The question is at which strain along [100] under uniaxial stress the transverse strain of ReMo3S8 (Imm2) reaches 0.395 %, within 0.040 %. Calculations with rev-vdW-DF2 in CP2K 2026.2 answer it. Values can be obtained at -1.5, -0.75, +0.75 and +1.5 %, but not in between.

The first run, at +1.5 %, gives −0.379 %.

So far the value is too low. It is known that a crystal that is stretched in one direction usually shrinks across it. The search therefore moves to −0.75 %, which gives 0.189 %.

A linear estimate from the last two runs puts the target near −1.57 %. The closest available setting is −1.5 %, which gives 0.371 %.

The result is close enough to the target. The search took three runs.